This report tracks a search: we vary the biaxial strain in the (0001) plane for Cd4SeS3 (P3m1) until its volume per atom reaches 26.75 Å³ within 0.02 Å³, calculating with PET-OMat-S in UPET 0.3.1. We restrict the search to -1.5, -1, -0.5 and 0 %, since the setup allows runs at these settings only.

We begin with a run at 0 %, which gives 27.07 Å³. The current value is too high, and stretching a crystal usually gives it more volume. The next run therefore uses -1 % and returns 26.76 Å³. This is within the tolerance, so the search ends.